The aim is a mean nearest-neighbour distance of 2.3621 Å (tolerance 0.0010 Å) for Ni2SiGe (P2_1), to be reached by varying the biaxial strain in the (001) plane. Calculations use PBEsol in VASP. Runs can be carried out only at -2.4, -1.6, -0.8 and 0 %, with no intermediate settings.

Starting from -1.6 %, the calculation gives 2.3485 Å.

The value obtained so far is too low. It is known that stretching a crystal usually moves its atoms apart, so the search moves to -0.8 % and obtains 2.3550 Å.

From a straight line through the last two runs, the target lies near +0.07 %. Running at the nearest setting, 0 %, yields 2.3618 Å.

The search is complete after three runs, since this value matches the target within the tolerance.